The aim of this part of the work was to locate the pressure for which the lattice parameter b of Ti2MoN3 (Immm) equals 4.203 Å within a tolerance of 0.002 Å. The calculations were carried out with PBEsol in Quantum ESPRESSO 7.5. Since runs are possible only at 0, 3, 6 and 12 GPa, the answer is restricted to these values.

At 0 GPa, the initial run gives 4.227 Å. It is known that pressure usually shortens the lattice parameters. As the current result was too high, this pointed to 3 GPa as the next setting, and the run there gave 4.215 Å. Drawing a straight line through the last two points suggests that the target is reached at roughly 6.0 GPa. At the nearest available setting, 6 GPa, the calculation yields 4.203 Å. The result is thus within the tolerance, and the search concluded after three runs in total.

The runs described above are summarized in the following table in the sequence in which they were made.

| pressure (GPa) | b (Å) |
|---|---|
| 0 | 4.227 |
| 3 | 4.215 |
| 6 | 4.203 |